A crystal with the chosen volume per atom among crystals of space group Imm2

The question is which of 11 crystals of space group Imm2 has a volume per atom of 12.6 Å³, within 0.6 Å³. The volume per atom is calculated for one candidate at a time with PET-MAD-S 1.6 in UPET 0.3.1. The following table gives the known mean atomic mass for every candidate.

```
candidate    mean atomic mass (u)
HfTi3                        80.5
TiMoN2                       43.0
Ga3AsPN                      54.8
Ga5Sb2As3                    81.7
Ti2NbCN2                     38.1
ZnCd2SeS2                    72.2
Ga2InN3                      49.4
Zn2HgSeS2                    79.1
Zr3Hf3N8                     65.8
GePbC14                      28.0
Al6InSb5As2                  74.0
```

For crystals of space group Imm2, earlier results suggest that a higher mean atomic mass mostly goes with a larger volume per atom, and the choice of candidates follows this.

Starting with Al6InSb5As2, the volume per atom is 28.3 Å³.

Above target. The next choice is Ti2NbCN2, with a lower mean atomic mass of 38.1 u, giving 10.2 Å³.

A linear estimate from the last two results gives a mean atomic mass of about 42.9 u. The closest remaining candidate is TiMoN2 (43.0 u). Its result is 9.8 Å³.

TiMoN2 does not follow the rule of thumb: its result moved away from the target. So mean atomic mass is not the whole story. The search goes on. Since the value is too low, a higher mean atomic mass is needed. Ga2InN3 has 49.4 u and gives 12.6 Å³.

That matches the target of 12.6 Å³, and the search stops after four runs.